Finding the biaxial strain in the (001) plane that gives TiSi2O6 (C2) a chosen strain normal to the plane

Using RPBE in SIESTA, we vary the biaxial strain in the (001) plane for TiSi2O6 (C2) until its strain normal to the plane comes to 0.237 %, within 0.040 %. The set of possible settings is limited to -1.5, -0.75, +0.75 and +1.5 %.

The search begins with a run at −1.5 %, which gives 0.408 %. The current result is too high. We know that a crystal that is stretched in a plane usually gets thinner across it, so we move to +0.75 %, and the value there is −0.207 %. A straight line through the last two runs reaches the target at about −0.87 %. The nearest available setting is −0.75 %, which gives 0.245 %. That is close enough to the target of 0.237 %, and the search stops.

Here is the full list of runs, kept in the order in which they were made.

\begin{tabular}{lr}
\hline
strain (\%) & normal strain (\%) \\
\hline
-1.5 & 0.408 \\
0.75 & -0.207 \\
-0.75 & 0.245 \\
\hline
\end{tabular}